## Determination of the share of I replaced by Br that gives RbAuI3 (C2/m) a prescribed density

For RbAuI3 (C2/m), the share of I replaced by Br is sought at which the density equals 5.62 g/cm³, within 0.01 g/cm³. Calculations with PBEsol, carried out in GPAW, provide the answer. Only the settings 0, 33.3, 66.7, 83.3 and 100 % are accessible to calculation.

A first calculation at 66.7 % yields 5.43 g/cm³. The value falls short of the target. One run alone does not indicate the direction of change, so a further run follows at 0 %, giving 5.62 g/cm³. The deviation from the target is within the tolerance, and the search ends here.